Goal: a density of 6.42 g/cm³, to within 0.20 g/cm³. The candidates are 8 crystals of space group P2_13. LDA calculations in CP2K 2026.2 are run for one at a time. The mean atomic mass of each candidate is already known:

```
candidate  mean atomic mass (u)
SnSO                      55.59
NiGe                      65.66
NiSi                      43.39
CoSi                      43.51
GeO2                      34.88
AlNi                      42.84
CoGe                      65.78
SnO2                      50.24
```

Earlier results for crystals of space group P2_13 show a trend. Those with a higher mean atomic mass mostly have a higher density. This guides the choice.

The first candidate is CoSi. Its density comes out at 7.02 g/cm³.

That is too high. So a crystal with a lower mean atomic mass comes next: AlNi, whose mean atomic mass is 42.84 u. It gives 6.20 g/cm³.

The value is below the target. Next is NiSi, with a higher mean atomic mass of 43.39 u. It gives 6.66 g/cm³.

Summary of the search: three runs in total, and no crystal found. Judging by the results and the guiding rule, the wanted mean atomic mass lies between 42.84 u and 43.39 u. No untried candidate has a value in this interval. Nearest was AlNi, with 6.20 g/cm³.